The task for Li2TiZnH8 (P-1) is to find the pressure that brings its volume per atom to 6.28 Å³, within 0.07 Å³, using PBEsol calculations in VASP. Available settings for the runs: 0, 5, 10 and 15 GPa, and no others.

A first run is made at 5 GPa and gives 6.88 Å³. Because pressure lowers the volume per atom, a value that is too high means stepping toward 10 GPa. Result: 6.41 Å³. Not far enough yet. Continuing to 15 GPa yields 6.05 Å³. Neither 10 GPa nor 15 GPa comes within tolerance of the target, although the two neighbours bracket 6.28 Å³. Of the two, 10 GPa is closer, at 6.41 Å³. By linear interpolation the target would sit at about 11.8 GPa.